To find which of 12 crystals that contain vanadium reaches a formation energy of −0.28 eV/atom within 0.05 eV/atom, calculations with r2SCAN in VASP are made candidate by candidate. The table below summarises the mean nearest-neighbour distance of the candidates, known from earlier calculations.

```
candidate,structure,mean nearest-neighbour distance (Å)
V3Si,Pm-3n,2.410
TaNbVCN2,Amm2,2.069
TiNbVSi6,P2,2.517
Rb2LiVS4,Fddd,2.502
Ti2VWSi4,Pmmm,2.515
TaVN,Cm,2.032
Ti3VSi8,Amm2,2.474
Zr2V3W4Mo,Cmm2,2.620
V2Mo2Si5Ge3,Amm2,2.582
TiNbV2Si8,Pmm2,2.475
VInO4,Cmmm,1.907
SrVP2,Cmce,2.437
```

Earlier results for crystals that contain vanadium show that those with a larger mean nearest-neighbour distance mostly have a higher formation energy, which guides the choice among these candidates.

The first candidate is Zr2V3W4Mo, and its formation energy comes out as 0.06 eV/atom.

That is too high, so a crystal with a smaller mean nearest-neighbour distance comes next: TiNbV2Si8, whose mean nearest-neighbour distance is 2.475 Å. It gives −0.36 eV/atom.

On a straight line through the two latest results, the target lies near a mean nearest-neighbour distance of 2.503 Å. Among the remaining candidates, Rb2LiVS4 (2.502 Å) is closest and yields −1.40 eV/atom.

With Rb2LiVS4, the result moved further from the target, against the guide, so the mean nearest-neighbour distance alone does not settle the matter. The search goes on. Next, because the value is too low, comes V2Mo2Si5Ge3, whose mean nearest-neighbour distance of 2.582 Å is larger. Its result is −0.27 eV/atom.

The crystal thus meets the target within the tolerance, and the search ended.